We screen 13 crystals of space group P3m1 for a density of 2.885 g/cm³, allowing 0.090 g/cm³, with sequential optB88-vdW calculations in SIESTA. For every candidate, the mean atomic mass is already known and appears in the table below.

```
candidate,mean atomic mass (u)
MgGePN,35.48
Al4Te2SeS,59.27
Ti2PbCN2,57.16
Zn3SeS2,56.54
Al2GaAs3,58.08
In4Te2SeS,103.19
Zr3Te2Se4,93.86
Mg2Cd2TeS3,62.15
GaB2As3,52.68
Sc2Te2ICl,84.58
AlBPN,20.69
GaAs3N4,43.81
Ga4Te2SeS,80.64
```

For crystals of space group P3m1, a higher mean atomic mass mostly goes with a higher density in earlier results. We use this trend to choose the next candidate.

We start with Ti2PbCN2 and obtain a density of 7.475 g/cm³. This is too high, so we turn to a crystal with a lower mean atomic mass: AlBPN, with a mean atomic mass of 20.69 u, gives 2.906 g/cm³. This crystal fulfils the criterion, which concludes the search.